This search goes through 14 crystals that contain bismuth for an elastic constant C13 of 23.90 GPa, within 4.00 GPa. MACE-MPA-0+D3(BJ) calculations in MACE 0.3.16 treat one candidate at a time. From earlier calculations, the mean nearest-neighbour distance is known for every candidate:

```
candidate          mean nearest-neighbour distance (Å)
AgBiSbI (R3m)                                    2.945
AlGaBi2O6 (R-3)                                  2.025
AgBiAsI (R3m)                                    2.887
YBiS2O (P4/nmm)                                  2.480
LaSc2BiO6 (R3)                                   2.143
ScBiSeO2 (I4mm)                                  2.358
ScAlBi2O6 (P-6m2)                                2.047
BiAsTe2S (R3m)                                   2.882
Lu2GaBiO6 (P-6m2)                                2.101
Bi2Te2Se (R3m)                                   3.023
InBi3S6 (R3m)                                    2.718
LaAl2BiO6 (P-3m1)                                1.965
Bi3Sb5 (R3m)                                     2.955
AgBiPI (R3m)                                     2.814
```

Among crystals that contain bismuth, a larger mean nearest-neighbour distance has mostly gone with a lower elastic constant C13 in earlier results. The choice follows this trend.

For Lu2GaBiO6, the first candidate, the elastic constant C13 comes out as 114.43 GPa.

Above the target. Bi3Sb5 has a larger mean nearest-neighbour distance, 2.955 Å, and gives 23.36 GPa.

The result lies within the tolerance, so this is the crystal being sought.